Screening crystals that contain lithium for a target mean nearest-neighbour distance

Goal: among 16 crystals that contain lithium, find one with a mean nearest-neighbour distance of 2.61 Å within 0.03 Å. The mean nearest-neighbour distance is computed with MACE-MPA-0+D3(BJ) in MACE for one candidate after another. The table below gives the known mean atomic mass of each candidate.

| candidate | mean atomic mass (u) |
|---|---|
| RbLiTa2O6 (R32) | 55.03 |
| Li2TaAsO6 (R-3) | 36.57 |
| NaLiS2 (P-6m2) | 23.51 |
| NaLiTa2O6 (R3) | 48.78 |
| Li2GaInSe4 (Pm) | 64.29 |
| LiInSe2 (R3m) | 69.93 |
| LiMnO2 (P-1) | 23.47 |
| Li2HfO3 (C2/c) | 40.06 |
| NaLiIn2Se4 (I-4) | 71.93 |
| Li2ReCl6 (R-3) | 45.87 |
| NaLi2C3N3O3 (Cm) | 13.58 |
| NaLiY2S4 (P-1) | 42.00 |
| LiInBi4Sb4Te14 (P2/m) | 134.63 |
| SrLi2TaNbO7 (I4mm) | 40.61 |
| LiZr2BiO6 (P4/mmm) | 49.44 |
| LiInS2 (R-3m) | 46.47 |

Among crystals that contain lithium, a higher mean atomic mass has mostly gone with a larger mean nearest-neighbour distance in earlier results, so I chose the next candidate on that basis.

First run: LiInSe2, giving 2.50 Å. That is too low, so the next candidate should have a higher mean atomic mass. I chose NaLiIn2Se4, whose mean atomic mass is 71.93 u. It gives 2.59 Å. This is the crystal I was looking for, so the search ends here.